The task is to find which of 10 crystals that contain phosphorus comes to a density of 3.98 g/cm³, allowing 0.07 g/cm³. The candidates are calculated with PET-MAD-S 1.6 in UPET 0.3.1, one at a time. The table below lists the known mean atomic mass for each of the candidates.

| candidate | structure | mean atomic mass (u) |
|---|---|---|
| LiLaPbP2 | Pmmm | 83.0 |
| Al2In4SbP5 | Cm | 65.8 |
| Y4P2SeS2 | P-42m | 62.3 |
| In3SbP2 | C222_1 | 88.0 |
| Ga6In2BiAs6P | Imm2 | 83.6 |
| ScGaP2 | R-3m | 44.2 |
| LiFeP | P4/nmm | 31.3 |
| GaIn6As5P2 | R3m | 85.4 |
| Ga4B2Sb5P | P1 | 78.4 |
| ZnBeGeSnP4 | Aem2 | 48.7 |

Earlier results for crystals that contain phosphorus show that those with a higher mean atomic mass mostly also have a higher density. This was used to guide the choice of candidates.

The search starts with ScGaP2, which gives 4.08 g/cm³.

Since the result is above the target, a crystal with a lower mean atomic mass is chosen next. This is LiFeP, whose mean atomic mass is 31.3 u, and it gives 3.94 g/cm³.

This matches the target of 3.98 g/cm³ within the tolerance, so the search among the crystals ends here.